# Target mean nearest-neighbour distance for TiO2 (C2/m): a scan over biaxial strain in the (001) plane

We seek the biaxial strain in the (001) plane for which the mean nearest-neighbour distance of TiO2 (C2/m) equals 1.861 Å within 0.002 Å. The calculations are done with LDA using Quantum ESPRESSO. Only the settings -3, -1.5, 0, +1.5 and +3 % were available for the runs.

The first run, at 0 %, gives 1.839 Å. The result so far is too low. It is known that stretching a crystal usually moves its atoms apart. The next run therefore uses +3 %. It gives 1.861 Å. The result is within the tolerance. No further runs are needed.